Using optB86b-vdW in VASP, we search for the strain along [001] under uniaxial stress that gives AlCo (CsCl type) a mean nearest-neighbour distance of 2.449 Å, within a tolerance of 0.001 Å. Calculations can be done at -2, -1, 0, +1 and +2 % and at no other settings.

Starting at +1 %, we obtain 2.459 Å.

We are too high at the moment. Recall that stretching a crystal usually moves its atoms apart. Following that, we try −1 % next, which gives 2.452 Å.

The last two runs, joined by a straight line, point to roughly −1.9 %. We take −2 %, the nearest option, which gives 2.449 Å.

This lands close enough to 2.449 Å, and we stop.